The isotropic strain giving a volume per atom of 13.3 Å³ ± 0.1 Å³ for SiO2 (P3_221) is sought. Runs are made with LDA in the unnamed plane-wave code. The available settings are limited to 0, +0.75, +1.5 and +3 %.

At +1.5 %, 12.8 Å³ is obtained.
Because a stretched lattice has more volume per atom, and the value obtained so far is too low, the search was moved to +3 %. This run gave 13.4 Å³.
This falls within the tolerance, so no further settings were tried.